Goal: among 8 crystals that contain gallium, find one whose elastic constant C11 is 289.98 GPa, allowing 7.00 GPa either way. We run PBE in VASP for one candidate at a time.

Earlier calculations give the formation energy for each candidate:

```
candidate            formation energy (eV/atom)
GaAs (P4/mmm)                             0.182
GaAlP2 (P3m1)                            -0.518
LaGa2BiO6 (P4/mmm)                       -1.969
Ga4SbAsP2 (P-42m)                        -0.284
ScAl2GaN4 (P4mm)                         -1.008
GaP (wurtzite)                           -0.414
AlGa3Sb4 (P-4m2)                         -0.158
Al2Ga3InP3N3 (P31m)                      -0.401
```

In earlier results for crystals that contain gallium, the crystals with a lower elastic constant C11 were mostly the ones with a higher formation energy, so we use the formation energy to guide the search. We start with Ga4SbAsP2, which gives 102.66 GPa. That is too low, so we pick a crystal with a lower formation energy next: LaGa2BiO6, whose formation energy is -1.969 eV/atom. It gives 286.46 GPa. This crystal meets the target of 289.98 GPa within the tolerance, and the search ends.